Picking a crystal by Debye temperature among crystals with the fcc structure

Task: among 10 crystals with the fcc structure, find one with a Debye temperature of 94.7 K, within 10.0 K. Each candidate is calculated separately with MACE-MPA-0 in MACE.

From earlier calculations, the volume per atom is already known for each candidate:

```
candidate  volume per atom (Å³)
Cu                       12.056
Au                       18.083
Ru                       14.035
Pd                       15.520
Ir                       14.342
Ac                       45.159
Pb                       31.264
Tc                       14.690
Ag                       18.018
Hf                       22.235
```

For crystals with the fcc structure, the volume per atom and the Debye temperature mostly move in opposite directions in earlier results, with a larger volume per atom going with a lower Debye temperature. The choice below follows this. The search begins with Cu, whose Debye temperature is 333.5 K. Since the result is too high, we pick a crystal with a larger volume per atom, namely Pb (31.264 Å³), and get 101.2 K. This crystal matches the target of 94.7 K within the tolerance, so it is the one we were looking for.